The question is at which strain along [100] under uniaxial stress the volume per atom of HfO2 (Pca2_1) reaches 11.16 Å³, within 0.01 Å³. It is answered by r2SCAN calculations in the unnamed plane-wave code. No settings other than -0.5, 0, +0.5 and +1 % are accessible for the runs.

A first run at -0.5 % gives 11.10 Å³.

It is known that stretching a crystal usually gives it more volume. With the current value too low, the search was therefore moved to +0.5 %, which gave 11.16 Å³.

Since the tolerance is satisfied, the search stops at this point, after two runs.